The aim is to find the strain along [001] under uniaxial stress at which PdPtSi2 (Pmc2_1) has a mean nearest-neighbour distance of 2.4313 Å, to within 0.0007 Å. I use r2SCAN in GPAW. I can run calculations only at the following settings: -2, -1, 0, +1 and +2 %.

Run one, at +1 %: 2.4339 Å. Result so far: too high. It is known that stretching a crystal usually moves its atoms apart, which points to 0 %. That run gives 2.4309 Å. This result lies within the tolerance of the target, and I stop after two runs. Between the runs, an interpolation puts the exact value of 2.4313 Å at about +0.13 %.